**Finding the pressure at which SrSnBr4 (P4/nmm) reached a chosen change in volume per atom**

This search looked for the pressure that gave SrSnBr4 (P4/nmm) a change in volume per atom of -8.621 %, within 0.400 %. The change in volume per atom was calculated with optB88-vdW, using SIESTA 5.4.2. For this question, the available settings were 1, 2, 3 and 4 GPa, and each run used one of these values.

I started at 2 GPa, which gave -6.268 %.

The value was above the target. Since one run could not show the direction, a second run was made at 4 GPa, which gave -10.803 %.

A linear estimate based on the last two runs gave about 3.0 GPa. The run at the nearest available setting, 3 GPa, gave -8.703 %.

This met the target of -8.621 % within the tolerance, so the search was complete.